**Screening crystals that contain carbon for a given estimated Vickers hardness**

To find which of 14 crystals that contain carbon has an estimated Vickers hardness of 25.57 GPa within 0.80 GPa, we run PET-MAD-S 1.6 calculations in UPET 0.3.1, one candidate at a time.

The formation energy of every candidate is already known from earlier calculations. The table below collects these values.

```
candidate,structure,formation energy (eV/atom)
Si7C3,R3m,0.1879
Si7SnC8,P3m1,-0.1216
SiSnC,P3m1,0.4816
Si4Ge4SnC,Cm,0.2021
Si5C7,C2,0.2806
Si9GeC4,Cm,0.1782
Ge7C,P3m1,0.3391
Si5Ge2C5,Pmm2,0.3713
Ge2Sn5C3,P3m1,0.6851
Si8Ge7C,C2,0.0759
GeSn3C2,Cmc2_1,0.6543
Si4GeC5,Imm2,-0.2019
SiC,P6_3mc,-0.3413
Si8GeSn6C,Cm,0.3056
```

For crystals that contain carbon, a higher formation energy has mostly gone along with a lower estimated Vickers hardness in earlier results. That trend guides which candidate to try. Starting with Si8GeSn6C, the calculation gives 5.13 GPa. That is too low, so we turn to a crystal with a lower formation energy: SiC, whose formation energy is -0.3413 eV/atom. It gives 25.97 GPa. That settles it: this is the crystal the search set out to find.